At which biaxial strain in the (0001) plane does the band gap of GeC (R-3m) reach 1.28 eV, within 0.02 eV? This is answered here by calculations with HSE06@PBE in GPAW. Before these calculations, the structures had been relaxed with another method, PBEsol. Keep in mind that runs exist only for -1.2, 0, +1.2 and +2.4 %, so the answer must be one of these settings.

At +2.4 %, the starting point, the result is 1.41 eV. The search began at one boundary of the settings, where the value proved too high. Moving to the only side left, it tries 0 % and finds 1.14 eV. Drawing a straight line through the last two points gives about +1.2 % for the target. The nearest setting we can use is +1.2 %. It gives 1.28 eV. The value is within the tolerance, which completes the search after three runs.